### Crystals that contain molybdenum screened for density

The question is which of 14 crystals that contain molybdenum has a density of 9.45 g/cm³, within 0.30 g/cm³. I calculated the density for one candidate at a time, with PBEsol in the unnamed plane-wave code.

This table lists the known mean atomic mass of every candidate.

```
candidate   structure  mean atomic mass (u)
WMoO6            P2_1                 46.97
Ti3Rh2Mo       P4/mmm                 74.23
ZrMoN2           Pmma                 53.80
WMoO6            P4cc                 46.97
ZrMoN2         P4/mmm                 53.80
Zr3Mo3C2N4      P-3m1                 53.46
VMo2N3            R32                 47.48
VMoGe4           Cmmm                 72.90
WMoGe             R3m                117.47
AlWMo2       P4_2/mmc                100.68
TaW2Mo2C5        P3m1                 80.06
AlCuWMo         F-43m                 92.58
CoWMo2Si8        Immm                 54.95
TaRuWMo         F-43m                140.45
```

Earlier results tell us something about crystals that contain molybdenum. When the mean atomic mass is higher, the density is mostly higher too. I relied on that.

The first candidate is TaW2Mo2C5. Its density comes out as 12.76 g/cm³.

That is too high. So the next candidate has a lower mean atomic mass: WMoO6 (P2_1), at 46.97 u. It gives 5.65 g/cm³.

A straight line through the last two points suggests a mean atomic mass of about 64.66 u. So I took VMoGe4, at 72.90 u, the closest remaining match. That gives 8.30 g/cm³.

Too low, so I picked Ti3Rh2Mo, whose mean atomic mass is higher at 74.23 u. Its result is 8.38 g/cm³.

The short answer is that the search found nothing. In total it took four runs. Based on what we computed and on the search rule, the mean atomic mass we need lies between 74.23 u and 80.06 u. I went through the candidates we had not tried yet. None of them has a mean atomic mass in that range. The best we got was 8.38 g/cm³, for Ti3Rh2Mo.